**Search over strain along [001] under uniaxial stress for a target uniaxial stress of GeO2 (rutile)**

We search for the strain along [001] under uniaxial stress that brings the uniaxial stress of GeO2 (rutile) to -2.858 GPa ± 0.600 GPa, using PBEsol in VASP. Runs are restricted to -1.5, -0.75, +0.75 and +1.5 %, with no intermediate settings possible.

The first run, at +0.75 %, gives 3.020 GPa. The value so far is too high. Since more stretching needs more tensile stress, the next run uses -1.5 %, which gives -6.552 GPa.

A straight line through the two latest results crosses the target at roughly -0.63 %. With -0.75 % as the nearest available setting, the run gives -3.181 GPa. With the result this close to -2.858 GPa, within the tolerance, no further runs are needed. The search took three runs.

Table of all runs in chronological order:

| strain (%) | uniaxial stress (GPa) |
|---|---|
| 0.75 | 3.020 |
| -1.5 | -6.552 |
| -0.75 | -3.181 |